Here we search 13 crystals of space group P4/mmm that contain sulfur for a shear modulus of 16 GPa, allowing 1 GPa either way. Every calculation is a SevenNet-l3i5 run in SevenNet 0.13.0, made for one candidate before moving on.

The table below gives the formation energy of each candidate, taken from earlier calculations.

```json
[
  {"candidate": "Mg6TeSe2S3", "formation energy (eV/atom)": -1.181},
  {"candidate": "BaSrTi2S6", "formation energy (eV/atom)": -1.583},
  {"candidate": "Cd2TeS", "formation energy (eV/atom)": -0.334},
  {"candidate": "GaInS2", "formation energy (eV/atom)": -0.406},
  {"candidate": "RbLaZr2S6", "formation energy (eV/atom)": -1.571},
  {"candidate": "SnPb3Te3S", "formation energy (eV/atom)": -0.387},
  {"candidate": "SrCaCu2S4", "formation energy (eV/atom)": -1.030},
  {"candidate": "TlBiSeS", "formation energy (eV/atom)": -0.243},
  {"candidate": "Pb2SeS", "formation energy (eV/atom)": -0.546},
  {"candidate": "CdPbSeS", "formation energy (eV/atom)": -0.464},
  {"candidate": "K2TaNbS6", "formation energy (eV/atom)": -0.958},
  {"candidate": "Sn2TeS", "formation energy (eV/atom)": -0.275},
  {"candidate": "CaYAsS", "formation energy (eV/atom)": -1.806}
]
```

We are guided by earlier results for crystals of space group P4/mmm that contain sulfur: within this group, a higher formation energy mostly goes with a lower shear modulus. We begin with CaYAsS, and its shear modulus is found to be 37 GPa. Since the value is too high, we choose TlBiSeS, with a higher formation energy of -0.243 eV/atom, and obtain 15 GPa. This is the crystal that meets the target of 16 GPa, and we stop after two runs.